The question here is at which biaxial strain in the (11-20) plane the density of YAgO2 (P6_3/mmc) reaches 5.95 g/cm³, within 0.01 g/cm³. We answer it with PET-OMAD-S calculations in UPET. Only the settings -1.5, -1, -0.5 and 0 % can be computed, and the search is restricted to these values.

Our starting point is 0 %, which gives 5.88 g/cm³. The result so far is too low, and stretching a crystal usually lowers its density. On that basis the search continues with −1 %, which returns 5.96 g/cm³. With this result inside the tolerance, the search is complete. It took two runs in total.